**Which strain along [0001] under uniaxial stress gives ScAlO3 (R32) the minimum direct gap we want?**

In this exercise, we look for the strain along [0001] under uniaxial stress at which ScAlO3 (R32) has a minimum direct gap of 4.23 eV, to within 0.01 eV. The calculations use PBE in VASP. In this exercise, calculations are limited to -2.4, -1.2, 0, +1.2 and +2.4 %.

We start at 0 % and get 4.48 eV. This value is above the target. With only one point, the direction is not yet clear, so we try +2.4 % next and get 4.51 eV. The result moved away from the target, so we switch sides and calculate at −1.2 %. It gives 4.36 eV. We are closer now, but still short of the target. Going further to −2.4 % gives 4.22 eV. The result is within the tolerance, and the search is finished after four runs.

The table gives the complete set of runs described above, from first to last.

| strain (%) | minimum direct gap (eV) |
|---|---|
| 0 | 4.48 |
| 2.4 | 4.51 |
| −1.2 | 4.36 |
| −2.4 | 4.22 |